## Finding a crystal with a specified volume per atom among crystals that contain chlorine

We ask which of 9 crystals that contain chlorine has a volume per atom of 32.23 Å³, within 0.30 Å³. We compute the volume per atom for one candidate at a time with PBEsol in GPAW. The following table gives the known mean atomic mass for all candidates.

| candidate | mean atomic mass (u) |
|---|---|
| CsBaI2Cl (Pmmm) | 111.9 |
| Cs2GeCl6 (Fm-3m) | 61.2 |
| LiCl (zinc blende) | 21.2 |
| Cs2NaLaCl6 (Fm-3m) | 64.0 |
| Ca3AsCl3 (Pm-3m) | 43.1 |
| Cs2CdSnBr2Cl4 (I4/mmm) | 79.9 |
| CsNaGeCl6 (F-43m) | 49.0 |
| K2WCl6 (Fm-3m) | 52.7 |
| Cs2LiSbCl6 (P4/mmm) | 60.7 |

The choice of candidates follows a trend in earlier results for crystals that contain chlorine. There, a higher mean atomic mass mostly comes with a larger volume per atom.

LiCl is calculated first. The result is 20.49 Å³. Since the value is below the target, we try Cs2LiSbCl6, with a higher mean atomic mass of 60.7 u. This gives 28.51 Å³. We draw a straight line through the last two results. It places the target near a mean atomic mass of 79.0 u. The nearest remaining candidate, Cs2CdSnBr2Cl4 at 79.9 u, gives 32.25 Å³. This lies within the tolerance, so this crystal is the one looked for.